Using MACE-MPA-0 in MACE, we calculate the lattice parameter a of Mg3B2O6 (Pnnm) at several settings of the share of Mg replaced by Be, looking for the one that gives 4.540 Å within 0.010 Å. Runs are available at 0, 33.3, 66.7, 83.3 and 100 % and at no other settings.

We start at 66.7 % and get 4.433 Å. Since the value is too low and one run gives no direction, we probe at 100 %. This gives 4.355 Å.

Drawing a straight line through the last two results, we expect the target near 21 %. We run at 33.3 %, the closest setting we can use, and get 4.545 Å. This is within the tolerance of the target, so the search ends here after three runs.